**Searching among crystals of three elements for a chosen volume per atom**

Suppose we need a crystal with a volume per atom of 28.81 Å³, within 0.50 Å³, and we have 8 crystals of three elements to choose from. The volume per atom is calculated with AM05 in SIESTA 5.4.2, one candidate at a time. The following table lists the candidates together with their mean atomic mass, which is already known.

| candidate | mean atomic mass (u) |
|---|---|
| Ga3As2N (P3m1) | 62 |
| Al4GaP5 (I-4m2) | 33 |
| CuInS2 (I-42d) | 61 |
| K2ZnO2 (Immm) | 35 |
| SrCuO2 (P4/mmm) | 46 |
| InPbI3 (Cmcm) | 141 |
| MgPbS2 (P3m1) | 74 |
| Si14GeC (P-42m) | 30 |

We can let earlier results guide the search. Among crystals of three elements, those with a higher mean atomic mass have mostly also shown a larger volume per atom.

For CuInS2, the first candidate, the result is 21.29 Å³.

The result is too low. Following our rule, we turn to MgPbS2, which has a higher mean atomic mass of 74 u, and obtain 28.89 Å³.

That is close enough to 28.81 Å³, which makes this crystal the one we wanted. We needed two runs to find it.